Screening films that contain fluorine for a target ionisation energy

The goal was to identify which of 8 films that contain fluorine has an ionisation energy of 6.873 eV to within 0.090 eV. For this purpose, the ionisation energy was calculated with r2SCAN+rVV10 in the unnamed plane-wave code, one candidate after another. The following table gives, for each candidate, the band gap known from earlier calculations.

\begin{tabular}{lrrr}
\hline
candidate & crystal structure & film & band gap (eV) \\
\hline
Cs2PtBr4F2(110) & – & 8 Å, F at the surface & 1.94 \\
SrGeF6(001) & Fm-3m & 12.6 Å & 6.83 \\
CaF2(110) & fluorite & 15.1 Å & 6.49 \\
Cs2SiF6(110) & Fm-3m & 6.3 Å & 7.41 \\
CaClF(11-20) & P6\_3/mmc & 5.9 Å & 5.63 \\
Cs3AlF6(110) & Fm-3m & 9.8 Å & 5.71 \\
BaNiF6(11-20) & R-3m & 7.3 Å & 2.17 \\
NaMgF3(001) & Pnma & 5.4 Å & 6.50 \\
\hline
\end{tabular}

Earlier results for films that contain fluorine show that those with a larger band gap mostly also have a higher ionisation energy, and this trend guided the choice among the candidates.

The search started with CaF2(110), whose ionisation energy comes out as 7.077 eV.

The value exceeds the target, and we therefore selected Cs3AlF6(110), whose band gap of 5.71 eV is smaller. Its calculation gives 7.014 eV.

As the value lies above the target, the search continued with CaClF(11-20), which has a smaller band gap of 5.63 eV and gives 6.867 eV.

This candidate is accordingly the crystal in question, which brought the search to an end.